### Finding the share of Ge replaced by Si that gives In2Ge2O7 (Fd-3m) the wanted lattice parameter a

Question: at which share of Ge replaced by Si does In2Ge2O7 (Fd-3m) reach a lattice parameter a of 9.8260 Å, to within 0.0200 Å? The answer comes from PBE calculations run in Quantum ESPRESSO 7.5. Runs exist for 0, 25, 50, 75 and 100 % and for no other settings.

We start at 25 %, which gives 9.7822 Å. That is too low, and one run doesn't show which way to go, so a second run follows at 0 %. It gives 9.8640 Å. Between the neighbouring settings 0 % and 25 % the result passes the target of 9.8260 Å, but both miss it by more than the tolerance. So no setting fits. The closest one is 0 %, with 9.8640 Å, and a straight line between the two results crosses the target at about 12 %.